This search determines which of 12 crystals of space group P3m1 reaches a longitudinal speed of sound of 4.241 km/s within 0.100 km/s. The longitudinal speed of sound is obtained with PET-OMAD-S in UPET 0.3.1, for one candidate per run.

Earlier calculations give the following values of mean nearest-neighbour distance for the candidates.

```
candidate,mean nearest-neighbour distance (Å)
Lu2Au2GeSn,2.7698
NbWC,2.1364
Cd2HgSeS2,2.5457
In3AsPN,2.3768
Al2GaIn3N6,1.9964
ZnCd3Hg2Se5S,2.5738
HfTiRuN3,2.1392
Al5GaPN5,1.9397
MgZn3Te2S2,2.4620
Si5Ge4Sn3C4,2.1624
Ga2InAs2P,2.4403
Al2GaIn3As6,2.5202
```

Selection rule, valid for crystals of space group P3m1: a larger mean nearest-neighbour distance mostly indicates a lower longitudinal speed of sound, according to earlier results. Run 1, ZnCd3Hg2Se5S: 3.388 km/s. To raise the result, MgZn3Te2S2 is chosen, whose mean nearest-neighbour distance is smaller (2.4620 Å). Its value is 4.303 km/s. This crystal meets the criterion, which concludes the search.